### Selecting from crystals of space group Pmm2 by band gap

The question is which of 12 crystals of space group Pmm2 has a band gap of 7.038 eV within 0.200 eV. To answer it, we calculate the band gap with r2SCAN0 in VASP, taking the candidates one by one. The starting point for these calculations was a set of structures already relaxed with PBE.

We already know the mean atomic mass of all the candidates, and it is given in the following table.

<table>
<tr><th>candidate</th><th>mean atomic mass (u)</th></tr>
<tr><td>Ga4SbAsP2</td><td>67.2</td></tr>
<tr><td>AlGaBiSb</td><td>106.9</td></tr>
<tr><td>Ti2PdPtSiGe</td><td>83.0</td></tr>
<tr><td>Zr3HfO8</td><td>48.3</td></tr>
<tr><td>Zr3HfS8</td><td>59.1</td></tr>
<tr><td>Ti2SnPb3O9</td><td>65.3</td></tr>
<tr><td>AlGaIn2As4</td><td>78.3</td></tr>
<tr><td>TiSnPb2O6</td><td>67.7</td></tr>
<tr><td>AlGaIn2P4</td><td>56.3</td></tr>
<tr><td>HfTiPb2O6</td><td>73.7</td></tr>
<tr><td>AlGaBiP</td><td>84.2</td></tr>
<tr><td>ZrTiPb2O6</td><td>64.9</td></tr>
</table>

Since earlier results for crystals of space group Pmm2 mostly pair a higher mean atomic mass with a smaller band gap, we can use the mean atomic mass to steer the search among these candidates. The search opens with ZrTiPb2O6, whose calculated band gap is 4.731 eV. Since the value is too low, the search turns to a lower mean atomic mass, choosing Zr3HfO8 (48.3 u). It gives 6.951 eV. That falls within the tolerance, so the search ends here with this crystal after two runs.